**A step-by-step search among crystals that contain yttrium for a target formation energy**

In this example we search among 10 crystals that contain yttrium. The goal is a formation energy of −0.386 eV/atom, within 0.070 eV/atom. We run LDA calculations in CP2K 2026.2, one candidate after another. The table below lists the mean atomic mass of every candidate. These values are already known.

```
candidate  structure  mean atomic mass (u)
Y2Al5N7         R-3m                    29
Y6GaPbC2      P4/mmm                    83
Y3GaN4         P-43m                    49
YSc4AlN6          Cm                    32
Y2ScInN4        R-3m                    49
YAlGa2As4         Pm                    69
YGa6           Pm-3m                    72
YScN2           C2/m                    40
Y3Sc2AlN6       P2/m                    39
Y2Al2GaN5        R3m                    37
```

For crystals that contain yttrium, a higher mean atomic mass mostly goes with a higher formation energy. Earlier results show this. It helps us pick the next candidate. The search starts at Y3GaN4. There the formation energy is −1.433 eV/atom. The value lies below the target. The next candidate should have a higher mean atomic mass. YGa6 has 72 u, and it gives 0.501 eV/atom. The value lies above the target. The next candidate should have a lower mean atomic mass. YAlGa2As4 has 69 u, and it gives −0.428 eV/atom. Here we have found the crystal we were looking for. No more candidates need checking.